The target is a lattice parameter a of 14.4957 Å for In3AsP2 (Cm), with a tolerance of 0.0500 Å. The share of In replaced by Al is varied, and each setting is calculated with PBEsol in GPAW 26.7.0. Only the values 0, 33.3, 50, 83.3 and 100 % can be sampled in the calculations.

A first run at 33.3 % yields 15.1854 Å. The value is too high. With one run, the direction is not yet known. A second run at 83.3 % gives 14.6945 Å. The step went the right way. Going further, to 100 %, gives 14.5272 Å. This value is close enough to the target. The search is complete after three runs.

The table below lists all runs in the order in which they were made.

```
share replaced (%),a (Å)
33.3,15.1854
83.3,14.6945
100,14.5272
```